## Finding the strain along [11-20] under uniaxial stress that gives TiFe2 (P6_3/mmc) a chosen volume per atom

For TiFe2 (P6_3/mmc), the volume per atom depends on the strain along [11-20] under uniaxial stress. The search seeks a volume per atom of 11.91 Å³, within 0.01 Å³. The calculations use VASP with PBEsol. Runs can be made at 0, +1, +2 and +3 % only.

The search starts at 0 %. This gives 11.82 Å³. The last result was too low. In general, stretching a crystal usually gives it more volume. This led to +2 % as the next setting, with a result of 11.91 Å³. The value is within the tolerance of the target, so the search stopped.